Finding a match in maximum zone-centre phonon frequency without LO shift among crystals of space group P3m1 that contain antimony

I wanted one of 14 crystals of space group P3m1 that contain antimony with a maximum zone-centre phonon frequency without LO shift of 164.12 cm⁻¹, within 20.00 cm⁻¹. The candidates were calculated one by one with SevenNet-l3i5 in SevenNet 0.13.0.

Here is the mean nearest-neighbour distance for each candidate, taken from earlier calculations:

```
candidate    mean nearest-neighbour distance (Å)
GaBSbAs                                    2.283
Cu7Ag2Sn2Sb                                2.657
AlGa2Sb2As                                 2.585
AuPdSnSb                                   2.795
CoNiSbAs                                   2.462
AlGa3Sb3N                                  2.413
In3SbAsP                                   2.667
AgSbTeSe                                   2.959
GaB2SbP2                                   2.109
AlGa4InSb6                                 2.709
In2SbAs                                    2.728
In2SbP                                     2.668
Al3SbAsP                                   2.476
Ga3SbAsP                                   2.458
```

The earlier results for crystals of space group P3m1 that contain antimony point to a trend: a larger mean nearest-neighbour distance mostly goes along with a lower maximum zone-centre phonon frequency without LO shift. That's what guides the choice here.

The first calculation is for Al3SbAsP. It gives 388.62 cm⁻¹.

That's above the target. Next is AuPdSnSb, whose mean nearest-neighbour distance is larger at 2.795 Å, and it gives 149.73 cm⁻¹.

It's within the tolerance, so this is the one. Total: two runs.